### Finding a target minimum direct gap among crystals that contain aluminium

Target minimum direct gap: 2.75 eV, within 0.08 eV. Candidates: 13 crystals that contain aluminium. Calculated one by one, PBE+D3, SIESTA. Geometry came from an earlier relaxation with PBEsol, not with the method used here. Mean atomic mass for all candidates, known beforehand:

```
candidate           mean atomic mass (u)
AlGa3O6 (Cm)                        33.2
Al2GaInSb4 (Cm)                     90.7
Al8AsP7 (Cm)                        31.7
Al2Ga2InP5 (Imm2)                   46.3
Al2In3As5 (Imm2)                    77.3
AlInO3 (R3c)                        38.0
InAlN2 (P3m1)                       42.5
Al3InSb2As2 (C2)                    73.6
Al3InAs2P2 (C2)                     50.9
GaAlSb2 (P3m1)                      85.1
Al3Ga2As3P2 (Imm2)                  50.7
Al3GaIn2N6 (Cm)                     38.7
AlInHgTe4 (I-4)                    121.8
```

For crystals that contain aluminium, a higher mean atomic mass mostly goes with a smaller minimum direct gap. That is from earlier results. We use it to pick the next candidate.

1. Run 1 is Al3InSb2As2. Its minimum direct gap comes out at 1.20 eV.
2. Too low a result points to a lower mean atomic mass, and AlGa3O6, at 33.2 u, is calculated next, yielding 2.70 eV.

So this crystal meets the target of 2.75 eV. Search finished after two runs.